We sought, among 12 crystals of space group R3c, a crystal with a refractive index of 2.49, within 0.02. The refractive index was calculated for one candidate at a time with PBEsol in the unnamed code. Each candidate's minimum direct gap is already known from earlier calculations, and the values are tabulated as follows.

| candidate | minimum direct gap (eV) |
|---|---|
| ScInO3 | 2.8 |
| LiTaO3 | 3.8 |
| SrTiO3 | 2.1 |
| CaTiO3 | 2.9 |
| ScAlO3 | 4.9 |
| MgTiO3 | 3.7 |
| NaTaO3 | 2.8 |
| GaInC3N6 | 2.0 |
| CdTiO3 | 2.5 |
| MgSiO3 | 5.5 |
| AlBiS3 | 1.7 |
| ScGaO3 | 4.0 |

For crystals of space group R3c, earlier calculations indicate that the refractive index is mostly lower where the minimum direct gap is larger. This relation informed the order in which candidates were examined.

Starting with NaTaO3, the calculated refractive index is 2.27. The result is under the target, so we moved to SrTiO3, a crystal with a smaller minimum direct gap (2.1 eV). Its value is 2.48. This crystal is therefore the one sought, and the search ends here.